This protocol describes a search for the biaxial strain in the (0001) plane at which the volume per atom of Cd2TeS (P3m1) equals 29.57 Å³ within 0.04 Å³. All runs use SCAN in VASP. The runs can only be carried out at the following settings: -0.75, 0, +0.75 and +1.5 %.

Run 1 is made at +1.5 %. Result: 30.37 Å³.

Known from physics: stretching a crystal usually gives it more volume. With the current value too high, the search moves to 0 % and obtains 29.77 Å³.

From a linear estimate through the two most recent runs, the target should lie at about -0.50 %. The next run is at -0.75 %, the nearest available setting, and gives 29.60 Å³.

The target is reached within the tolerance after three runs, and the search is complete.

Below, the runs described in this section are listed in the order in which they were done.

```
strain (%)  volume per atom (Å³)
1.5                        30.37
0                          29.77
-0.75                      29.60
```